Matching a wanted maximum zone-centre phonon frequency without LO shift within a set of crystals of four elements

Which of 13 crystals of four elements has a maximum zone-centre phonon frequency without LO shift of 383.9 cm⁻¹, within 20.0 cm⁻¹? We calculate the maximum zone-centre phonon frequency without LO shift for one candidate at a time, with MACE-MPA-0+D3(BJ) in MACE.

Below is the bulk modulus of each candidate, as found in earlier calculations.

```
candidate	structure	bulk modulus (GPa)
LuAl2GaO6	R3	200
MgCu2GeTe4	I-4	48
LaLuY2O6	Pm	136
Bi2Sb2Te3S3	C2/m	30
CdHg4Te4S	Imm2	40
KBH8O7	P-1	21
Y2ScInN4	P2/m	174
ZrHfGe2O8	I-4	220
MgZn2CdTe4	Pm	45
KGdTeSe	R3m	32
GaTlTeSe	R3m	28
MgZn3CdS5	R3m	69
HfZn2SnO6	R3	145
```

The bulk modulus helps us here. In earlier results for crystals of four elements, crystals with a higher bulk modulus mostly also had a higher maximum zone-centre phonon frequency without LO shift.

We begin with LaLuY2O6 and obtain 567.0 cm⁻¹. This is too high. So we pick a crystal with a lower bulk modulus: MgCu2GeTe4, with 48 GPa. It gives 249.9 cm⁻¹. The straight line through the last two results reaches the target at a bulk modulus of about 85 GPa, and MgZn3CdS5 (69 GPa) is closest among those left. It gives 381.3 cm⁻¹. This crystal meets the target of 383.9 cm⁻¹. The search ends after three runs.